To settle which biaxial strain in the (0001) plane yields an in-plane stress of 11.2 GPa for MoN (P6_3/mmc), within 1.0 GPa, a series of r2SCAN calculations was run in the unnamed code. Because runs can only be performed at -1.6, -0.8, +0.8 and +1.6 %, the question comes down to choosing among these settings.

The search begins at -0.8 %, where the result is -6.1 GPa. So far the result is too low. Physics offers a guide here: more stretching needs more tensile stress. Following that hint, the next run uses +0.8 % and yields 5.6 GPa. Fitting a straight line to the last two points puts the target near +1.57 %. At +1.6 %, the nearest setting available, the result is 10.8 GPa. That is within the tolerance, so the search ends there, after three runs.